## Finding the shear strain between [0001] and [11-20] that gives Al4C3 (R-3m) a chosen band gap

For Al4C3 (R-3m), the task is to locate the shear strain between [0001] and [11-20] that gives a band gap of 1.967 eV, with a tolerance of 0.007 eV. The runs are done with HLE17 in VASP 6.6.1. The atomic positions and cell shapes had already been relaxed with r2SCAN before the present calculations. We cannot choose the setting freely, because runs are possible only at 0, +1.8, +3.6 and +5.4 %.

At 0 %, the starting point, the result is 1.994 eV.

Since the first run, made at the end of the range, gave a value that was too high, every setting that could lower it lies on the same side. We take +1.8 % next and find 1.965 eV.

At +1.8 % the result is 1.965 eV, which meets the target of 1.967 eV after two runs.

By interpolation between the runs, exactly 1.967 eV corresponds to about +1.68 %.